To find the strain along [110] under uniaxial stress giving LiVO2 (I4_1/amd) a transverse strain of -0.318 % (tolerance 0.070 %), a series of PBE calculations was carried out in VASP. Results can only be obtained for -2.4, -1.2, +1.2 and +2.4 %.

A first run at -1.2 % yields 0.363 %. At this stage the result is too high. It is known that a crystal that is stretched in one direction usually shrinks across it, so the search moved to +2.4 %, which gave -0.650 %. A straight line through the last two runs reaches the target at about +1.2 %. The nearest available setting is +1.2 %, which gives -0.337 %. The result is within the tolerance, and no further runs are needed.